Target: formation energy of −3.539 eV/atom ± 0.100 eV/atom among 12 crystals of space group R3. Candidates are calculated one by one with LDA in SIESTA 5.4.2.

Each candidate's mean atomic mass is known in advance, as follows:

```
candidate   mean atomic mass (u)
InBP2                         47
Sc2GaInO6                     37
ScAlIn2O6                     40
NaLiTaNbO6                    40
NaNb2AgO6                     41
YIn3O6                        53
Sc2GaInS6                     47
Ga3In3WO12                    49
TaBiH2S6                      58
InBSb2                        92
InBAs2                        69
YAl3O6                        27
```

The choice of candidates follows a trend seen earlier for crystals of space group R3. Those with a higher mean atomic mass mostly have a higher formation energy.

The search starts at Sc2GaInS6, which gives a formation energy of −1.402 eV/atom. The result is too high. Moving to a lower mean atomic mass, YAl3O6 at 27 u gives −3.557 eV/atom. The result is close enough to −3.539 eV/atom, and the search ends with this crystal.